The goal is an isotopically pure lattice thermal conductivity at 300 K of 198.1 W/(m K) for AlBPN (P3m1), within 2.0 W/(m K). We look for the pressure that gives it. The runs use PBEsol in GPAW. There are runs at 0, 2, 4 and 8 GPa. Those are the only settings we can use.

Start with 4 GPa. The value comes out at 217.7 W/(m K). That is too high. One run does not tell us which way to go, so we try 2 GPa. It gives 208.3 W/(m K). Use the last two points for a linear estimate. That gives about -0.2 GPa. The available setting nearest to it is 0 GPa, with 197.6 W/(m K). That result falls inside the tolerance. The search ends here, with three runs in total.

The table below lists every run described so far. They appear in the order in which they were done.

```
pressure (GPa)  lattice thermal conductivity at 300 K, single isotopes (W/(m K))
4                                                                          217.7
2                                                                          208.3
0                                                                          197.6
```